The pressure at which ZnS (wurtzite) reaches a chosen band gap

At which pressure does the band gap of ZnS (wurtzite) reach 4.3 eV, within 0.1 eV? Calculations with mBJ in VASP answer this. These calculations use structures that had already been relaxed with PBEsol. Keep in mind that the crystal can be computed at 0, 2.5, 5 and 10 GPa only.

Starting at 0 GPa, we obtain 3.9 eV.

Next comes 2.5 GPa, which gives 4.0 eV. It is chosen because the first run, made at the extreme setting, gave a value that was too low, so only settings on the opposite side are left to try.

A linear estimate based on the last two runs gives about 10.0 GPa. Running at the nearest setting, 10 GPa, yields 4.3 eV.

That result is close enough to 4.3 eV, and the search stops after three runs.